**Selection of a crystal from crystals of space group Cmm2 by its maximum zone-centre phonon frequency without LO shift**

Among 14 crystals of space group Cmm2, one with a maximum zone-centre phonon frequency without LO shift of 352.0 cm⁻¹ (within 20.0 cm⁻¹) is sought. Candidates are calculated one after the other with PET-OMat-S in UPET. Earlier calculations provide mean nearest-neighbour distance for all candidates, as summarised below.

| candidate | mean nearest-neighbour distance (Å) |
|---|---|
| IrRu2MoO8 | 1.97 |
| Hf2NbFeO8 | 2.03 |
| Ta2WMoSi8 | 2.64 |
| Al5Cu4Ir3 | 2.43 |
| Ta2NbWMo2 | 2.78 |
| KEuCu5Pd5 | 2.63 |
| Li3TaTe2Se2 | 2.54 |
| ZrSiGe2O8 | 1.87 |
| HfTiTa2O8 | 2.02 |
| HfSiGe2O8 | 1.87 |
| ZrFe3Mo3Ge6 | 2.61 |
| Cu8Te3SeS4 | 2.39 |
| Ta2W3Mo | 2.75 |
| TiTa2NbO8 | 2.00 |

Earlier results for crystals of space group Cmm2 indicate that those with a larger mean nearest-neighbour distance mostly have a lower maximum zone-centre phonon frequency without LO shift, and the choice was guided by this.

The search begins with Al5Cu4Ir3. Its maximum zone-centre phonon frequency without LO shift comes out as 385.0 cm⁻¹.

Too high a value is obtained, so the search moves to a larger mean nearest-neighbour distance. Li3TaTe2Se2, at 2.54 Å, gives 363.7 cm⁻¹.

This crystal is thus the one that was sought, found after two runs.